I search 11 elemental crystals for a Debye temperature of 528 K ± 20 K, calculating one candidate after another with optB86b-vdW in VASP 6.6.1. The table below lists the mean nearest-neighbour distance of every candidate, taken from earlier calculations.

```
candidate,mean nearest-neighbour distance (Å)
Ag (fcc),2.89
Ru (hcp),2.64
C (diamond),1.55
Ge (diamond),2.50
Cu (fcc),2.55
Fe (bcc),2.43
Ge (P6_3/mmc),2.49
Si (diamond),2.36
Ni (fcc),2.47
Pt (fcc),2.79
Sn (diamond),2.86
```

For elemental crystals, earlier results show mean nearest-neighbour distance and Debye temperature mostly moving in opposite directions: a larger mean nearest-neighbour distance usually means a lower Debye temperature. I pick candidates accordingly.

The first candidate is Sn, and its Debye temperature comes out as 194 K.

Below the target, so the next candidate should have a smaller mean nearest-neighbour distance. Ru (hcp), at 2.64 Å, gives 567 K.

Too high. I pick Pt, with a larger mean nearest-neighbour distance of 2.79 Å, and get 231 K.

The search closes without a hit. Aiming at 528 K, I expected the wanted mean nearest-neighbour distance to fall between 2.64 Å and 2.79 Å, following the results so far and the search rule. No candidate left untried falls in that range. My closest result was 567 K, for Ru (hcp).